**CaO (rock salt): setting the density by biaxial strain in the (111) plane**

The task: find the biaxial strain in the (111) plane at which the density of CaO (rock salt) comes to 3.383 g/cm³, within 0.008 g/cm³. The runs use N12 in VASP. Each run must use one of the listed settings. These are -1.6, -0.8, 0, +0.8 and +1.6 %.

First try: -0.8 %. This gives 3.503 g/cm³. Here the result is too high. It is known that stretching a crystal usually lowers its density. Following this, we try +0.8 %. It yields 3.423 g/cm³. Next comes a linear estimate. The last two runs point to about +1.60 %. At +1.6 %, the closest setting, the result is 3.385 g/cm³. The result matches 3.383 g/cm³ within the tolerance. We stop here.